We look for a crystal with a Debye temperature of 476.71 K, give or take 20.00 K, among 11 crystals of space group C2/m. The calculations use PET-OMat-S in UPET 0.3.1 and are done for one candidate at a time.

We already know the mean atomic mass of all candidates:

| candidate | mean atomic mass (u) |
|---|---|
| W5Mo3N8 | 82.44 |
| Pt6SiGe3 | 141.65 |
| Fe3Te4 | 96.85 |
| ScAlGa6N8 | 37.65 |
| Sc2AlIn2N5 | 41.66 |
| TiAl6W | 49.20 |
| HfTaNb2N4 | 75.16 |
| Fe6Co | 56.29 |
| MnSnS2 | 59.44 |
| Sc2Al3GaN6 | 27.05 |
| ZrTaNb4N6 | 60.65 |

Since earlier results for crystals of space group C2/m show the Debye temperature mostly falling as the mean atomic mass rises, we choose candidates with this in mind. Starting with MnSnS2, we find a Debye temperature of 296.62 K. The value falls short, which points to a crystal with a lower mean atomic mass. For Sc2Al3GaN6 (mean atomic mass 27.05 u) the calculation yields 878.16 K. From a straight line through the last two results we estimate a mean atomic mass of 49.41 u. The nearest candidate left is TiAl6W, with 49.20 u, giving 543.13 K. A straight line through the last two results puts the target at a mean atomic mass of about 53.59 u. Of the remaining crystals, Fe6Co comes nearest (56.29 u), and it gives 471.13 K. This is the crystal we were looking for, so the search ends after four runs.